Out of 9 crystals of space group P6_3/mmc, which one has a bulk modulus of 194 GPa, within 10 GPa? We calculate bulk modulus one candidate at a time with PET-OMat-S in UPET 0.3.1. Here is the mean nearest-neighbour distance of each candidate, from earlier calculations:

| candidate | mean nearest-neighbour distance (Å) |
|---|---|
| ScIn3C3 | 2.2925 |
| RuMoN2 | 2.1460 |
| C | 1.5444 |
| WMo2N3 | 2.1780 |
| MgVAs2 | 2.5911 |
| LiMg2 | 3.0501 |
| ScTl3C3 | 2.3615 |
| CsZrCl3 | 2.8710 |
| ScGa3C3 | 2.1025 |

So to pick the next candidate, we lean on what earlier results show for crystals of space group P6_3/mmc: those with a larger mean nearest-neighbour distance mostly have a lower bulk modulus.

The first candidate is MgVAs2, which gives 75 GPa.

Since the result is below the target, we pick WMo2N3 with its smaller mean nearest-neighbour distance of 2.1780 Å. That gives 349 GPa.

From a straight line through the last two results, the target sits at about 2.4117 Å in mean nearest-neighbour distance. Nearest of the remaining candidates is ScTl3C3 (2.3615 Å), which gives 83 GPa.

A straight line through the last two results puts the target at a mean nearest-neighbour distance of about 2.2849 Å. The closest remaining candidate is ScIn3C3, at 2.2925 Å, and it gives 106 GPa.

Think of it as a window on mean nearest-neighbour distance, from 2.1780 Å up to 2.2925 Å. The results so far, together with the rule behind the search, say the crystal for 194 GPa belongs in there. No candidate we still have untried is inside the window. ScIn3C3 is the closest, with 106 GPa.